# Adjusting strain along [0001] under uniaxial stress to reach a target uniaxial stress in Ti2CN (P3m1)

To find the strain along [0001] under uniaxial stress that gives Ti2CN (P3m1) a uniaxial stress of 4.04 GPa (within 0.80 GPa), we ran a series of GFN1-xTB calculations in tblite. For this question, the choice is limited to -2.4, -1.2, +1.2 and +2.4 %, since those are the only settings at which runs are possible.

We start at -1.2 %. This gives -3.91 GPa. At this point the result is too low. It is known that more stretching needs more tensile stress. Following that, the next run uses +2.4 %, and the value there is 7.55 GPa.

A linear estimate from the last two runs puts the target near +1.3 %. We run at +1.2 %, the closest available setting, and get 3.84 GPa. This falls inside the tolerance, so no further runs are needed. In total the search took three runs.